Target density of states near the Fermi level in crystals of space group P-6m2 that contain nitrogen

The target is a density of states near the Fermi level of 0.47 states/eV per atom, within 0.01 states/eV per atom. The candidates are 13 crystals of space group P-6m2 that contain nitrogen. They are calculated one after the other with LDA in Quantum ESPRESSO. We start from earlier calculations of the volume per atom. The table gives it for every candidate.

```
candidate  volume per atom (Å³)
Nb2VN3                      9.8
VW2N3                       9.4
Zr2TiNbN4                  10.6
TaW2N3                     10.1
ZnSiN2                     11.1
VCr2N3                      7.8
TaWN2                      10.2
HfTaN2                     10.6
Zr2TaNbN4                  10.8
TiTaN2                      9.7
VMo2N3                      9.2
HfMoN2                     10.3
ZrTaN2                     10.8
```

Earlier work on crystals of space group P-6m2 that contain nitrogen links volume per atom to density of states near the Fermi level. A larger volume per atom mostly comes with a lower density of states near the Fermi level. The choice of candidates follows this. The first candidate is TaW2N3. Its density of states near the Fermi level comes out at 0.43 states/eV per atom. This is too low. The next candidate should have a smaller volume per atom. Nb2VN3, at 9.8 Å³, gives 0.15 states/eV per atom. With Nb2VN3, the value went the wrong way. The volume per atom alone does not decide the outcome. We go on. Since the result is too low, the next choice is VCr2N3, with a smaller volume per atom of 7.8 Å³. The calculation gives 0.62 states/eV per atom. This is too high. The next candidate should have a larger volume per atom. VMo2N3, at 9.2 Å³, gives 0.48 states/eV per atom. The result matches the target within the tolerance. The search ends with this crystal after four runs.